**Screening of crystals that contain lithium for a target formation energy**

One of 12 crystals that contain lithium is to be identified whose formation energy comes to -2.9777 eV/atom, within 0.1000 eV/atom. The candidates are calculated in turn with LDA in VASP.

From earlier calculations, the mean nearest-neighbour distance of the candidates is as follows.

| candidate | structure | mean nearest-neighbour distance (Å) |
|---|---|---|
| SrLi2TaNbO7 | P4/mmm | 2.0237 |
| Li6Zn2Ir6GeSn | Fmm2 | 2.5450 |
| Li5ScTeN2 | P4/mmm | 2.0901 |
| LiGa2Pt | Heusler | 2.6127 |
| LiY3Te2S3 | P-62m | 2.5075 |
| LiAg7 | Fm-3m | 2.8144 |
| LiNbO3 | R-3 | 1.9243 |
| LiAlPbAs2 | Pmmm | 2.6084 |
| Li3AlGa2O6 | C2/m | 1.9697 |
| LiBe2Ge2 | P4/nmm | 2.3612 |
| Li2PCl5 | I4/m | 2.3169 |
| LiCdAu2Pd4 | Pmmm | 2.7155 |

For crystals that contain lithium, previous calculations indicate that the formation energy is mostly higher where the mean nearest-neighbour distance is larger. The candidates are selected on this basis.

1. The first calculation, for Li3AlGa2O6, yields a formation energy of -2.5947 eV/atom.
2. This is too high, so a crystal with a smaller mean nearest-neighbour distance is taken next: LiNbO3, with a mean nearest-neighbour distance of 1.9243 Å. It gives -2.9150 eV/atom.

This crystal is therefore the one sought, and the search ends.